## Exercise: finding a wanted band gap among crystals of space group P-4m2 that contain selenium

Problem: which of 8 crystals of space group P-4m2 that contain selenium has a band gap of 0.36 eV, within 0.09 eV? We calculate the band gap one candidate at a time, with HSE06 in PySCF 2.15.1. Before these calculations, all structures had been relaxed with PBEsol. For all candidates, the mean atomic mass is known in advance. The values are as follows.

```
candidate  mean atomic mass (u)
Hg2TeSe                   151.9
ZnCdSe2                    83.9
Cd4Se3S                    89.8
Zn2SeS                     60.4
Hg2SeS                    128.1
Pb2TeSe                   155.2
Cd2TeSe                   107.8
Zn4Se3S                    66.3
```

For crystals of space group P-4m2 that contain selenium, earlier results link the mean atomic mass to the band gap. A higher mean atomic mass mostly comes with a smaller band gap. The search follows this trend.

We start with Zn2SeS. The calculation gives 2.49 eV.

This is too high. So we choose a crystal with a higher mean atomic mass: Hg2SeS, with 128.1 u. It gives 0.00 eV.

The linear estimate gives a mean atomic mass of 118.3 u. The best match left is Cd2TeSe, at 107.8 u. The calculation gives 1.12 eV.

The results so far, together with the rule that guided the search, place the wanted crystal at a mean atomic mass between 107.8 u and 128.1 u. None of the untried candidates has a mean atomic mass in that range. The closest result was that of Hg2SeS, at 0.00 eV. The search therefore ends here without a match.